At which pressure does the minimum direct gap of Al3InN4 (P3m1) reach 1.468 eV, within 0.004 eV? This is determined here through PBE+D4 calculations in CP2K 2026.2. All calculations start from geometries previously relaxed with PBEsol. The runs were restricted to 0, 2, 4, 6 and 8 GPa, and no other settings can be evaluated.

Starting at 0 GPa, the value obtained is 1.447 eV.

An extreme setting was used for the first run, and the resulting value fell short of the target. The remaining settings all lie on one side of it. Of these, 4 GPa came next and gave 1.492 eV.

On a linear estimate from the last two runs, about 1.9 GPa is required. The run at 2 GPa, closest to this, gives 1.470 eV.

The target is thereby reached within the tolerance, which ends the search after a total of three runs.